Among 12 films with (110) faces, the search is for a crystal with an ionisation energy of 3.681 eV, within 0.100 eV, and the candidates are taken one by one and calculated with revTPSS using VASP. Before these calculations were carried out, the crystal structures had been relaxed with a different method, PBE. The table below gives the band gap of the candidates, taken from earlier calculations.

```
candidate,crystal structure,film,band gap (eV)
YSc2In2N5(110),I4mm,4.7 Å,0.3
PbSe(110),rock salt,8.8 Å,1.2
LiInTe2(110),I-42d,13.8 Å,1.8
HfC(110),zinc blende,3.6 Å,0.7
YSc2GaN4(110),–,"10 Å, Ga at the surface",0.3
BN(110),zinc blende,6.4 Å,2.3
AlAs(110),zinc blende,22.3 Å,1.0
LiNO2(110),Imm2,13.9 Å,2.3
MgCO3(110),Pnma,9.4 Å,4.1
YSc2AlN4(110),–,"10 Å, Al at the surface",0.4
MgSnP2(110),I-42d,6.3 Å,0.7
InP(110),zinc blende,8.4 Å,1.3
```

The choice of candidates is guided by earlier results for films with (110) faces, in which the ionisation energy is mostly higher where the band gap is larger.

The search opens with PbSe(110), for which the ionisation energy comes to 4.721 eV.

Because the value exceeds the target, YSc2In2N5(110) is tried next, since its band gap of 0.3 eV is smaller. It returns 3.699 eV.

This crystal is therefore the one that was sought, and the search ends here.